### Finding the strain along [0001] under uniaxial stress that gives NaAlPt3 (P6/mmm) the uniaxial stress we want

At what strain along [0001] under uniaxial stress does the uniaxial stress of NaAlPt3 (P6/mmm) reach −4.080 GPa, to within 0.300 GPa? In this example we answer that question with PBE calculations in VASP 6.6.1. We are limited to a fixed set of settings here, namely -2, -1, +1 and +2 %, so no other values can be chosen.

At +1 %, the first run comes out at 1.528 GPa.

With the value currently too high, we can use the fact that more stretching needs more tensile stress. This points us to −2 %, which gives −3.903 GPa. This is near enough to −4.080 GPa, so we stop after two runs.